# Looking through crystals that contain phosphorus for a given longitudinal speed of sound

Using PBE in Quantum ESPRESSO, we calculate the longitudinal speed of sound of 10 crystals that contain phosphorus one at a time until one comes to 4.10 km/s, within 0.10 km/s. Before starting, we gather the volumes per atom of the candidates from earlier calculations, as shown in the table below.

```
candidate,volume per atom (Å³)
NaLaPI (P4/mmm),30.4
AlGa2As2P (I-4m2),22.7
La4P3S (Pm-3m),27.1
BaIn2SbP (P6_3mc),32.9
AlB2SbP2 (P3m1),17.0
ScAlP2 (P3m1),23.5
ScP (rock salt),18.7
AlGaInP3 (Imm2),22.6
GaIn2P3 (P3m1),24.6
Al2SbP (P-4m2),25.1
```

Earlier results for crystals that contain phosphorus show that those with a larger volume per atom mostly have a lower longitudinal speed of sound, and we use this to guide the choice.

Our first choice is GaIn2P3. Its longitudinal speed of sound is 5.00 km/s. That is too high, so next comes a crystal with a larger volume per atom: La4P3S, whose volume per atom is 27.1 Å³. It gives 5.12 km/s. For La4P3S the result moved the wrong way, against the rule of thumb, which shows that the volume per atom does not settle everything. The search continues. To bring the result down, we choose NaLaPI, whose volume per atom is larger at 30.4 Å³. The calculation gives 4.06 km/s. This crystal meets the target of 4.10 km/s within the tolerance, which ends the search after three runs.